Which of these 10 crystals that contain selenium reaches a minimum direct gap of 0.84 eV within 0.03 eV? Running them in turn with rev-vdW-DF2 in VASP 6.6.1. Each candidate already has a calculated volume per atom. The values are below.

| candidate | volume per atom (Å³) |
|---|---|
| SnPb2Te2Se (P3m1) | 32.00 |
| Zr3Se2S4 (P3m1) | 23.30 |
| In4Se3S (Cm) | 29.03 |
| Mo4Te7Se (Pm) | 24.77 |
| SiSe2 (CdI2 type) | 21.64 |
| W2Mo2TeSe7 (P3m1) | 21.11 |
| SiSe2 (I-42d) | 25.62 |
| SeI2 (rutile) | 40.71 |
| GaInSe2 (R3m) | 27.23 |
| InGe2SbSe5 (P3m1) | 24.58 |

Earlier results on crystals that contain selenium: as the volume per atom rises, the minimum direct gap mostly falls. A larger volume per atom usually means a smaller minimum direct gap. This guides which candidate to try.

1. First candidate: SiSe2 (I-42d). Minimum direct gap: 2.31 eV.
2. Over target, so larger volume per atom next. Candidate SeI2, volume per atom 40.71 Å³. Result: 0.86 eV.

This is the crystal we were looking for. The search ends.